Selecting a crystal by density of states near the Fermi level from films that contain vanadium

The question here is which of 13 films that contain vanadium has a density of states near the Fermi level of 0.570 states/eV per atom, within 0.030 states/eV per atom. I calculated the density of states near the Fermi level for one candidate at a time with PBEsol in GPAW. The mean nearest-neighbour distance of each candidate is known from earlier calculations and is listed in the following table.

| candidate | crystal structure | film | mean nearest-neighbour distance (Å) |
|---|---|---|---|
| VSi2(0001) | P6_222 | 16.9 Å | 2.4734 |
| VPt3(100) | I4/mmm | 5.8 Å | 2.6696 |
| TiVSi2Ge2(100) | C2 | 8.3 Å | 2.4966 |
| TiTa2VC4(010) | C2/m | 7.7 Å | 2.0684 |
| VPtSi(10-10) | P6_3/mmc | 3.6 Å | 2.4612 |
| TiVNiGe(100) | Pmn2_1 | 4.2 Å | 2.3799 |
| Ti2VSi3(010) | Amm2 | 7.5 Å | 2.5038 |
| ScVB2(100) | Pmn2_1 | 9.2 Å | 2.0057 |
| Ta2VC3(001) | Immm | 9.2 Å | 2.1148 |
| TiVFe2(110) | P4/mmm | 6.1 Å | 2.4106 |
| VSiC2(11-20) | P3m1 | 4.7 Å | 1.8473 |
| VMoGe4(100) | P2_1/m | 12.6 Å | 2.5486 |
| VO2(100) | – | 11 Å, O at the surface | 1.8460 |

Earlier results for films that contain vanadium show that those with a larger mean nearest-neighbour distance mostly have a higher density of states near the Fermi level, and I used this to guide the choice.

I began with VPtSi(10-10), which gave 1.093 states/eV per atom.

This is too high, so I turned to a crystal with a smaller mean nearest-neighbour distance: ScVB2(100), whose mean nearest-neighbour distance is 2.0057 Å. It gave 0.562 states/eV per atom.

That places the crystal within the tolerance, and the search among the candidates ended there.